## On the choice of strain along [100] under uniaxial stress that gives Ga2In6Te7S (Amm2) a desired mean nearest-neighbour distance

For Ga2In6Te7S (Amm2), the aim is to find the strain along [100] under uniaxial stress at which the mean nearest-neighbour distance comes to 2.8248 Å within 0.0020 Å. Calculations with r2SCAN, carried out in VASP 6.6.1, settle the matter. It should be kept in mind that the available settings are restricted to -2, -1, 0, +1 and +2 %, and no calculation can be performed between or beyond them.

We begin at +1 %, where the calculation gives 2.8468 Å.
It is known that stretching a crystal usually moves its atoms apart. With the current value too high, this fixes the side on which the search must continue, and the run with 0 % returned 2.8363 Å.
Taking the last two results as lying on a straight line gives an estimate of about −1.1 % for the target. The closest setting available is −1 %, where the calculation gives 2.8260 Å.
The result falls within the tolerance of the target, and the search is complete after three runs.

All of these calculations are gathered in the table that follows, in the order in which they were performed.

| strain (%) | mean nearest-neighbour distance (Å) |
|---|---|
| 1 | 2.8468 |
| 0 | 2.8363 |
| −1 | 2.8260 |